At which pressure does the density of SrF2 (fluorite) come to 5.265 g/cm³, within 0.040 g/cm³? This is determined by calculations with PET-OMAD-S in UPET. No settings other than 0, 5, 10, 15 and 20 GPa can be run.

At 0 GPa, the first calculation yields 4.372 g/cm³. Status: the value is too low. It is known that pressure raises the density. Setting 10 GPa lies on the side this indicates, and its result is 4.872 g/cm³. By a linear estimate the target lies at about 17.9 GPa. The nearest setting, 20 GPa, is run next and gives 5.242 g/cm³. The search ends here, since the result is close enough to the target. Total: three runs.